Using PBE in VASP, I search for the biaxial strain in the (001) plane that gives TiGeO4 (F-43m) a volume per atom of 22.51 Å³, with a tolerance of 0.03 Å³. The available settings are -4.5, -3, -1.5 and 0 %. I cannot run the calculation at any other value.

At -1.5 %, the first calculation yields 22.96 Å³.

So far the result has been too high. Stretching a crystal usually gives it more volume, which is why I chose -4.5 % for the next run. The result was 22.51 Å³.

With that, the target is met and no further runs are needed.